We look for the thickness of a film with (110) faces that brings the surface energy of Mo (bcc) to 3.12 J/m² (tolerance 0.01 J/m²), calculating with LDA in VASP. The choice is limited to 4.4, 8.8, 13.2 and 17.6 Å. Settings in between can't be run.

Run one is at 8.8 Å and yields 3.25 J/m². The value is above the target. To see which way the setting acts, we try 13.2 Å and get 3.27 J/m². The result moved away from the target, so we go to the other side, at 4.4 Å, and get 3.12 J/m². That is within the tolerance, so the search stops here.